**Finding the pressure that gives ZrHf2TiO8 (Cm) a prescribed lattice parameter b**

Calculations with PBEsol in CP2K 2026.2 are used to determine the pressure at which the lattice parameter b of ZrHf2TiO8 (Cm) equals 3.9186 Å, within 0.0020 Å. Calculations can be carried out at the following settings only: 0, 2, 4 and 8 GPa.

First, the calculation is carried out at 0 GPa. The result is 3.9273 Å.

The next setting is fixed by the observation that pressure usually shortens the lattice parameters. As the present value is too high, the run is made at 4 GPa. It gives 3.9088 Å.

If the last two points are joined by a straight line, the target is met at roughly 1.9 GPa. At 2 GPa, the nearest setting that can be used, the result is 3.9177 Å.

The target of 3.9186 Å is thus met within the tolerance, and the search is complete after three runs.

The runs are collected in the following table, in the order in which they were made.

```
pressure (GPa)   b (Å)
0               3.9273
4               3.9088
2               3.9177
```